## Which pressure brings ZrO2 (P2_1/c) to the wanted change in volume per atom?

We look for the pressure at which the change in volume per atom of ZrO2 (P2_1/c) reaches −3.0 %, within 0.4 %, and answer this with rigid-ion Morse calculations in LAMMPS. At present the workflow accepts just the settings 4, 8, 12 and 16 GPa.

At 16 GPa, the first calculation yields −7.0 %. At the outermost setting the first run gives a value that is too low. The remaining candidates all lie on one side, and the next run, with 12 GPa, gives −5.6 %.

A linear estimate from the last two runs puts the target near 4.6 GPa. We run the nearest available setting, 4 GPa, and get −2.2 %. The target lies between the results at 4 GPa and 12 GPa, so we run 8 GPa next, which lies between them. It gives −4.0 %. No setting meets the tolerance. The neighbouring settings 4 GPa and 8 GPa bracket −3.0 %, and 4 GPa comes closest with −2.2 %. Interpolating linearly between them puts the target at about 5.8 GPa.

For reference, the table below gives each run described so far, in the order of execution.

```
pressure (GPa)  change in volume (%)
16                              −7.0
12                              −5.6
4                               −2.2
8                               −4.0
```